Finding the pressure at which Au2Bi (cubic Laves) attains a chosen elastic constant C44

This section concerns the pressure needed for the elastic constant C44 of Au2Bi (cubic Laves) to reach 35.9 GPa, within a tolerance of 0.5 GPa. I ran PET-OMAD-S calculations in UPET at successive settings. Calculations can be carried out only at the following settings: 0, 2, 4 and 6 GPa.

The initial calculation at 6 GPa resulted in 38.9 GPa. Starting from an extreme setting gave a value that was too high. With every remaining setting on one side, 2 GPa was tried next, and the result was 32.6 GPa. A linear estimate from the last two runs places the target near 4.1 GPa. I therefore ran at 4 GPa, the closest setting available, and obtained 35.7 GPa. This is close enough to 35.9 GPa to fall within the tolerance, so no further runs were needed.